Pressure required for a chosen lattice parameter a in CaSiO3 (cubic perovskite)

At what pressure does the lattice parameter a of CaSiO3 (cubic perovskite) reach 3.516 Å, within 0.002 Å? We answer this with LDA calculations in ABINIT 10.8.3. Only 0, 3, 6 and 9 GPa can be used as settings for the runs.

A first calculation at 0 GPa yields 3.529 Å.

Pressure usually shortens the lattice parameters, as is well established. With the value too high, the search moves to 6 GPa and obtains 3.503 Å.

Drawing a straight line through the last two results suggests about 3.0 GPa. The nearest setting we can use is 3 GPa, giving 3.516 Å.

That meets the tolerance, and the search finishes after three runs.